### The biaxial strain in the (0001) plane that gives Hf3Ti2Ga3 (P6_3/mcm) a chosen strain normal to the plane

At what biaxial strain in the (0001) plane does Hf3Ti2Ga3 (P6_3/mcm) have a strain normal to the plane of -1.257 %, within 0.100 %? PBEsol runs in the unnamed plane-wave code are used to find out. The available settings are -1.6, -0.8, +0.8 and +1.6 %, and nothing in between can be run.

Run one: -0.8 %, giving 0.436 %. The value so far is too high. Since a crystal that is stretched in a plane usually gets thinner across it, the next setting is +0.8 %. It gives -0.495 %. Drawing a straight line through the last two results puts the target at about +2.11 %. The run at +1.6 %, the nearest setting, gives -1.224 %. This lies within the tolerance. Done in three runs.